Here the task was to find, among 10 crystals that contain molybdenum, a crystal with a mean nearest-neighbour distance of 2.1763 Å (tolerance 0.0200 Å). We worked through them one by one with PBE calculations in VASP. What we knew going in was the mean atomic mass of each candidate, shown below.

| candidate | structure | mean atomic mass (u) |
|---|---|---|
| Nb2V2WMo | C2/m | 94.58 |
| Zr4Mo2BN | P-3m1 | 72.70 |
| Hf2TiMoO8 | P2/m | 52.40 |
| CrMoN2 | R-3m | 43.99 |
| HfTiMo2CN3 | P3m1 | 59.04 |
| AlCo6Mo | P4/mmm | 59.57 |
| AuIrMo6 | Pm-3 | 120.61 |
| TiVMoC2 | R3m | 43.76 |
| Nb3MoN4 | P-6m2 | 53.84 |
| ZrHf2MoN4 | P4mm | 75.02 |

We relied on a trend from earlier results for crystals that contain molybdenum: a higher mean atomic mass mostly came with a larger mean nearest-neighbour distance. The first candidate was AuIrMo6, and its mean nearest-neighbour distance came out as 2.5428 Å. It was too high, so we went for a crystal with a lower mean atomic mass. That was ZrHf2MoN4, at 75.02 u, and it came out at 2.1943 Å. So this was the crystal we had been looking for.